Finding a crystal with a chosen net spin moment per atom among crystals that contain antimony

In this example we had 11 crystals that contain antimony and wanted to find one with a net spin moment per atom of 1.508 μB, within 0.070 μB. We calculated the net spin moment per atom with r2SCAN in GPAW, one candidate at a time. The following table shows the mean nearest-neighbour distance for each candidate, taken from earlier calculations.

```json
[
  {"candidate": "Cr2SbTe", "structure": "P-6m2", "mean nearest-neighbour distance (Å)": 2.800},
  {"candidate": "MnSb", "structure": "NiAs type", "mean nearest-neighbour distance (Å)": 2.797},
  {"candidate": "SrMnSbF", "structure": "P4/nmm", "mean nearest-neighbour distance (Å)": 2.629},
  {"candidate": "MnPtSb", "structure": "half-Heusler", "mean nearest-neighbour distance (Å)": 2.692},
  {"candidate": "MnAuSb", "structure": "half-Heusler", "mean nearest-neighbour distance (Å)": 2.787},
  {"candidate": "MnAlSbS", "structure": "R3m", "mean nearest-neighbour distance (Å)": 2.446},
  {"candidate": "MnFeSb", "structure": "P-62m", "mean nearest-neighbour distance (Å)": 2.626},
  {"candidate": "MnPtSb", "structure": "P4_2/mmc", "mean nearest-neighbour distance (Å)": 2.720},
  {"candidate": "MnPd2Sb", "structure": "Heusler", "mean nearest-neighbour distance (Å)": 2.795},
  {"candidate": "MnNi2Sb", "structure": "Heusler", "mean nearest-neighbour distance (Å)": 2.612},
  {"candidate": "Ti2FeCoSb2", "structure": "R3m", "mean nearest-neighbour distance (Å)": 2.547}
]
```

We used a trend seen in earlier results for crystals that contain antimony: those with a larger mean nearest-neighbour distance mostly had a larger net spin moment per atom. This guided which candidate we picked.

We started with MnSb. Its net spin moment per atom was 1.851 μB. Since the value was too high, the next candidate needed a smaller mean nearest-neighbour distance. We took MnPtSb (P4_2/mmc) (2.720 Å), which gave 1.534 μB. This crystal met the target of 1.508 μB within the tolerance, so we stopped.